The task is to find the thickness of a film with (010) faces at which Ta3CN2 (Amm2) has a mean nearest-neighbour distance of 2.0767 Å, within 0.0030 Å. Calculations with PBE in VASP 6.6.1 provide the answer. Only the settings 4.6, 9.2, 13.8 and 18.5 Å are available for runs.

At 9.2 Å, the first calculation yields 2.0575 Å. Too low, and with only one point you cannot tell the direction. The next run, at 13.8 Å, gives 2.0707 Å. The direction is right and the step too small. A run at 18.5 Å, further on, gives 2.0781 Å. With this result the search is complete.